At what share of Ga replaced by In does AlGa4AsP4 (Cm) have a band gap of 0.725 eV, within 0.030 eV? PBEsol runs in Quantum ESPRESSO are used to find out. Runs are possible only at 0, 25, 50, 75 and 100 %.

Run one: 75 %, giving 0.836 eV. The value exceeds the target. To find the direction, a second run is made at 25 %. Result: 1.371 eV.

Moving that way was a mistake. A run at 100 %, on the other side, yields 0.723 eV. Close enough to 0.725 eV. The search stops after three runs.